Which of the crystals that contain gallium has the bulk modulus we want?

Which of these 11 crystals that contain gallium has a bulk modulus of 109.9 GPa, within 3.0 GPa? We calculate the bulk modulus for one candidate at a time, using MACE-MPA-0 in MACE.

From earlier calculations we already know the formation energy of each candidate. Here they are:

| candidate | structure | formation energy (eV/atom) |
|---|---|---|
| Al3GaPt2 | Pn-3m | -0.8228 |
| AlGa3Sb2As2 | R3m | -0.2349 |
| GaIn2Tl2Sb5 | Imm2 | -0.0239 |
| Mn2AlGaIn2 | P4mm | 0.0163 |
| GaIn3As2N2 | P3m1 | 0.0122 |
| Sc4Ga2Ge3O15 | Cc | -2.6450 |
| Al4GaP5 | Imm2 | -0.5912 |
| Ga3In5Pt4 | P-43m | -0.4954 |
| LaGa2 | P6/mmm | -0.7212 |
| MgZnGa2In2O8 | Pm | -1.9760 |
| GaInAs2 | P-4m2 | -0.2782 |

For crystals that contain gallium, a higher formation energy mostly goes with a lower bulk modulus, as earlier results show. That helps us decide which candidate to try.

Our first candidate, Mn2AlGaIn2, gives 64.3 GPa.

Since the result is too low, the next candidate should have a lower formation energy. We take Al3GaPt2 (-0.8228 eV/atom) and get 111.1 GPa.

This is the one we were after, with the target of 109.9 GPa met, and the search ends after two runs.